The target is a mean nearest-neighbour distance of 2.442 Å for CdHgS2 (Pna2_1), with a tolerance of 0.002 Å. Runs with PBEsol in the unnamed code are made at different values of the thickness of a film with (100) faces until it is met. No settings other than 3.6, 7.2, 10.8 and 14.3 Å can be run.

The first setting tried is 14.3 Å. It gives 2.482 Å. The first run used an extreme setting, and its value was too high. Only settings on one side therefore remain. The next run uses 7.2 Å. It gives 2.450 Å.

Since the last step fell short, the setting is pushed further to 3.6 Å. The result is 2.443 Å. This lies within the tolerance of the target, and the search ends.